The volume per atom of crystals that contain beryllium: a targeted search

Calculations with r2SCAN in VASP 6.6.1 are used to identify which of 13 crystals that contain beryllium has a volume per atom of 8.659 Å³, within 0.500 Å³. The candidates are treated one at a time.

The following table gives the mean atomic mass of every candidate, which is known in advance.

| candidate | mean atomic mass (u) |
|---|---|
| ZnBeSi2As4 (I-42m) | 53.78 |
| Be4InAu3 (R3) | 92.72 |
| VBe12 (I4/mmm) | 12.24 |
| ZnBe2F6 (C222) | 21.93 |
| TiBeTeC (I2_12_12_1) | 49.12 |
| Be2SeS (P-4m2) | 32.26 |
| BeAg2SnS4 (I-42m) | 58.96 |
| Zn2BeS3 (R3m) | 39.33 |
| Be3InBi2P (P-6m2) | 84.40 |
| Be4Te3Se (P-43m) | 62.23 |
| BeSiN2 (Pca2_1) | 16.28 |
| Be3HgSeS3 (P3m1) | 50.35 |
| KNaBeF4 (P6_3) | 21.01 |

Earlier results for crystals that contain beryllium show that those with a higher mean atomic mass mostly have a larger volume per atom. This guides the choice of candidates. Starting with KNaBeF4, the calculation gives a volume per atom of 15.019 Å³. Since the value is too high, a candidate with a lower mean atomic mass follows, namely VBe12 with 12.24 u. The calculation gives 8.297 Å³. This crystal is therefore the one sought, and the search ends.